Objective: one of 11 sheets that contain selenium with an electron affinity of 4.79 eV, to within 0.04 eV. Method: HSE06 in VASP 6.6.1, one candidate per run. Crystal structures were relaxed beforehand with r2SCAN. The band gap of the candidates, known from previous calculations, is listed below.

| candidate | band gap (eV) |
|---|---|
| HfTiSe4 | 0.687 |
| Hf2Se3S | 1.508 |
| Pt2SnTe2Se2S2 | 1.927 |
| Hf2SeS3 | 1.817 |
| Bi2Sb4TeSe8 | 1.014 |
| TiPt2TeSe4S | 0.746 |
| Bi5SbSe9 | 1.189 |
| In2Sb4Te3Se6 | 0.672 |
| Bi5SbTe2Se7 | 1.232 |
| Bi2Sb2Te4SeS | 1.109 |
| Mo2SeS3 | 2.068 |

Among sheets that contain selenium, previous calculations indicate that those with a larger band gap mostly have a smaller electron affinity, which is used to select the next candidate.

1. For Bi5SbTe2Se7, the first candidate, the calculated electron affinity is 4.88 eV.
2. This is above the target, so the next candidate has a larger band gap: Hf2Se3S, with a band gap of 1.508 eV. It gives 4.77 eV.

This crystal meets the criterion. The search ends after two runs.